We searched for the pressure that brought the mean nearest-neighbour distance of AlGa6SbAs6 (Cm) to 2.42 Å, within 0.01 Å, using PET-MAD-S 1.6 calculations in UPET. Calculations were possible only at 0, 1, 2 and 4 GPa, so the search was restricted to these settings.

At 1 GPa, the first calculation gave 2.46 Å. The value at that point was too high. Since pressure usually brings the atoms closer together, the next run used 4 GPa, which gave 2.42 Å. That result was close enough to 2.42 Å, so the search stopped after two runs.